# Finding the biaxial strain in the (010) plane at which B6PN5 (Cm) reaches a target strain normal to the plane

To answer at which biaxial strain in the (010) plane the strain normal to the plane of B6PN5 (Cm) reaches -0.30 % within 0.06 %, runs with GFN1-xTB in tblite 0.8.0 are carried out. Only the settings -2, -1, +1 and +2 % were available for the runs.

At -1 %, the first run yields 0.32 %. It is known that a crystal that is stretched in a plane usually gets thinner across it. With the present value too high, the next run therefore uses +1 %, which yields -0.28 %. The tolerance is satisfied at this point, which concludes the search.